### Searching among sheets that contain tungsten for a chosen minimum direct gap

This search asks which of 12 sheets that contain tungsten reaches a minimum direct gap of 1.634 eV, with a tolerance of 0.030 eV. The calculations use LDA in VASP 6.6.1 and treat the candidates one by one. Before we start, it helps to look at what earlier calculations tell us. The following table gives the mean nearest-neighbour distance for each candidate.

| candidate | form | mean nearest-neighbour distance (Å) |
|---|---|---|
| W2Se3S | single layer | 2.45 |
| WMoO6 | single layer | 1.78 |
| WMoO4 | single layer | 2.01 |
| WMoSeS3 | single layer | 2.40 |
| WSeS | turned 180°, S over a hollow | 2.43 |
| WTe2 | single layer | 2.70 |
| WO2 | single layer | 2.03 |
| WTeSe | single layer | 2.58 |
| WMo3Se4S4 | single layer | 2.42 |
| WS2 | turned 180°, S over W | 2.39 |
| WSe2 | 3 layers | 2.52 |
| WMoTe3Se | single layer | 2.60 |

A helpful pattern comes from earlier results for sheets that contain tungsten: when the mean nearest-neighbour distance is larger, the minimum direct gap is mostly smaller. We use this to decide where to look.

A first calculation for WTeSe gives 1.534 eV. To bring the value up toward the target, we pick a crystal with a smaller mean nearest-neighbour distance, namely W2Se3S with 2.45 Å. It yields 1.711 eV. A linear estimate from the last two results gives a mean nearest-neighbour distance of about 2.51 Å. The closest remaining candidate is WSe2, at 2.52 Å. The result is 1.652 eV. Since this result falls within the tolerance, we have found the crystal that matches 1.634 eV, after three runs.